Among 12 crystals of three elements, we look for an effective electron mass of 0.191 mₑ, within 0.020 mₑ, and run r2SCAN in VASP on one candidate at a time. Each candidate already has a calculated minimum direct gap, shown in the table.

| candidate | minimum direct gap (eV) |
|---|---|
| MgZnSe2 (Pmc2_1) | 2.5 |
| Na3LiO2 (Pn-3m) | 3.2 |
| Zr2HfO6 (P-3m1) | 4.2 |
| LiTaO3 (P4/mbm) | 3.2 |
| Ga3InAs4 (Amm2) | 0.4 |
| HfSi3O8 (P3m1) | 5.1 |
| Cd4HgS5 (R3m) | 0.9 |
| HfGeO4 (I-4m2) | 4.0 |
| Zn4Te3Se (I-42m) | 1.7 |
| CsGeI3 (P4/mbm) | 0.6 |
| HgPb3Te4 (R3m) | 0.8 |
| Zn3HgSe4 (P3m1) | 0.7 |

The search draws on earlier results for crystals of three elements, in which the effective electron mass is mostly larger where the minimum direct gap is larger.

1. The search starts with CsGeI3 and yields 0.103 mₑ.
2. Since the value lies below the target, we choose a larger minimum direct gap and calculate Cd4HgS5 (0.9 eV), which gives 0.116 mₑ.
3. A linear estimate from the last two results suggests a minimum direct gap of about 2.6 eV. Among those left, MgZnSe2 is closest with 2.5 eV. Its result is 0.178 mₑ.

This crystal meets 0.191 mₑ, and the search concludes.